We search for the share of B replaced by Ga that brings the distance to the site's neighbours of Fe2B (I4/mcm) to 2.3252 Å, within 0.0050 Å, using PET-OMat-S calculations in UPET 0.3.1. Only the settings 0, 6.25, 12.5 and 25 % are accessible to the calculations.

At 0 %, the first run yields 2.1533 Å.

With the value of the first run too low at the extreme setting, the search can proceed in one direction only. It continues with 12.5 %, giving 2.3220 Å.

The result meets the target of 2.3252 Å within tolerance, so the search stops here, after two runs.